### Finding a crystal with a wanted longitudinal speed of sound among crystals that contain arsenic

We search 10 crystals that contain arsenic for a longitudinal speed of sound of 3.75 km/s, within 0.10 km/s. Candidates are calculated one by one with SevenNet-0 in SevenNet 0.13.0. The table gives the known mean atomic mass of each candidate.

| candidate | structure | mean atomic mass (u) |
|---|---|---|
| In2BAs2P | I-4m2 | 70 |
| NiAs2 | Pa-3 | 70 |
| Al5As4P | I-4 | 47 |
| Al2In4SbAs4P | P1 | 80 |
| LaAs | rock salt | 107 |
| Al3As2P | Imm2 | 44 |
| In5AsP4 | Imm2 | 77 |
| Al12SbAs2P9 | Cm | 36 |
| GaInAs2 | P-4m2 | 84 |
| In4As3P | P3m1 | 89 |

Earlier results for crystals that contain arsenic link the two properties: a higher mean atomic mass usually means a lower longitudinal speed of sound. We use this to choose.

1. We start with Al3As2P, which gives 6.33 km/s.
2. The result exceeds the target, so a higher mean atomic mass is needed. In4As3P has 89 u and gives 3.63 km/s.
3. With a straight line through the last two results, we expect the target near a mean atomic mass of 87 u. We take GaInAs2 (84 u) and get 3.81 km/s.

So this crystal is the one. The search took three runs.